The task is to pick out, from 12 crystals of three elements, a crystal whose mean nearest-neighbour distance is 2.2071 Å within 0.0500 Å. Candidates are run one after another with r2SCAN in VASP. The mean atomic mass of each candidate is already known:

```
candidate,mean atomic mass (u)
YV6Sn6 (P6/mmm),85
LaMg2Ag (Heusler),74
Na2SnBi5 (I4/mmm),151
NiCu2Ag (P4mm),73
Ti3GeO8 (Pmmm),29
Si4GeC3 (Pm),28
Si4SnC (P3m1),41
HfSnTe4 (Imma),135
Si2Ge5Sn (P-42m),67
CdSnP2 (Amm2),73
CsTlBr3 (Fm-3m),115
Ge2SnC (P-6m2),69
```

In earlier results for crystals of three elements, a larger mean nearest-neighbour distance was mostly found together with a higher mean atomic mass. This steers the choice.

First candidate: Na2SnBi5, mean nearest-neighbour distance 3.4444 Å. Since the last result is too high, tried Si4SnC (a lower mean atomic mass, 41 u) and got 2.1886 Å. Match found: this is the crystal that was looked for. Search closed.